The shear strain between [001] and [100] at which Ba3Se2S (Immm) attains a chosen mean nearest-neighbour distance

The aim here is to find the shear strain between [001] and [100] at which Ba3Se2S (Immm) has a mean nearest-neighbour distance of 3.1437 Å to within 0.0030 Å. We address this with PBEsol in VASP. Runs are available at 0, +1.5, +3 and +4.5 % and at no other settings.

Beginning at +3 %, we find 3.1688 Å. This is too high, and a single run does not tell us which way to go, so we made a second run at +1.5 %. It gives 3.1926 Å. A straight line through the last two runs reaches the target at about +4.6 %. The nearest available setting is +4.5 %, which gives 3.1449 Å. That result lies within the tolerance, and no further runs were needed. The search took three runs in total.